Worked example: which thickness of a film with (110) faces yields the wanted electron affinity for KCl (rock salt)

The task is to find the thickness of a film with (110) faces that brings the electron affinity of KCl (rock salt) to 1.535 eV, within 0.008 eV. Each run is a calculation with PBE+D3(BJ)-ATM in the unnamed plane-wave code. The allowed settings are 6.8, 11.3, 15.8 and 20.3 Å, and no others.

A first calculation at 15.8 Å yields 1.395 eV. This is too low. One run alone does not tell us which way to go, so we try 11.3 Å. It gives 1.430 eV. The direction is correct. The step was too small, so we try 6.8 Å. This gives 1.535 eV. That is close enough to 1.535 eV. No further run is needed.